Among 10 crystals of space group I4_1/amd, we look for one that reaches a formation energy of 0.5799 eV/atom, within 0.1000 eV/atom, calculating each candidate with PBE in the unnamed plane-wave code.

For each candidate, the mean nearest-neighbour distance is already known from earlier calculations:

\begin{tabular}{lr}
\hline
candidate & mean nearest-neighbour distance (Å) \\
\hline
GdVO4 & 1.828 \\
NdAgO2 & 2.381 \\
LiTiO2 & 2.034 \\
Tl2Ru & 2.693 \\
HfSiO4 & 1.722 \\
TiTaN2 & 2.149 \\
Cr2AlO4 & 1.881 \\
CaFe2Se4 & 2.522 \\
HfSnO4 & 1.984 \\
HfO2 & 2.074 \\
\hline
\end{tabular}

Earlier results for crystals of space group I4_1/amd show that those with a larger mean nearest-neighbour distance mostly have a higher formation energy, and this guides the choice of the next candidate. A first calculation for HfSiO4 yields -3.1377 eV/atom. The result lies below the target. We therefore turn to CaFe2Se4, whose mean nearest-neighbour distance of 2.522 Å is larger, and obtain -0.4779 eV/atom. This is too low, so the next candidate has a larger mean nearest-neighbour distance: Tl2Ru, with 2.693 Å. It gives 0.5326 eV/atom. The search ends with Tl2Ru, whose value of 0.5326 eV/atom meets the target. In total it needs three runs.